## Screening crystals of space group P4/mmm for a target volume per atom

The goal is a volume per atom of 15.2 Å³, within 0.8 Å³, among 14 crystals of space group P4/mmm. The candidates are calculated one by one with PBE in VASP. Each candidate's mean atomic mass is known in advance, as shown in the following table.

<table>
<tr><th>candidate</th><th>mean atomic mass (u)</th></tr>
<tr><td>InBiSe2</td><td>120</td></tr>
<tr><td>NaTaSe2</td><td>90</td></tr>
<tr><td>ZrTaS3</td><td>74</td></tr>
<tr><td>YMgI2</td><td>92</td></tr>
<tr><td>Zr3C2</td><td>60</td></tr>
<tr><td>In4TeS</td><td>103</td></tr>
<tr><td>Si5C</td><td>25</td></tr>
<tr><td>ScIn2N3</td><td>53</td></tr>
<tr><td>SiP5</td><td>30</td></tr>
<tr><td>AgPbCl4</td><td>76</td></tr>
<tr><td>InCu3O3</td><td>50</td></tr>
<tr><td>InRu2</td><td>106</td></tr>
<tr><td>Ni5Cu</td><td>60</td></tr>
<tr><td>SbO4</td><td>37</td></tr>
</table>

Earlier results for crystals of space group P4/mmm show that those with a higher mean atomic mass mostly have a larger volume per atom, and this guides which candidate to try next.

A first calculation for Zr3C2 gives a volume per atom of 20.7 Å³. The target lies below this value. The next crystal should have a lower mean atomic mass, and SbO4, at 37 u, is chosen. Its result is 12.8 Å³. A linear estimate based on the last two results points to a mean atomic mass of about 44 u. Among the candidates still open, InCu3O3 (50 u) is nearest, giving 15.0 Å³. This crystal therefore fulfils the search, which ends after three runs.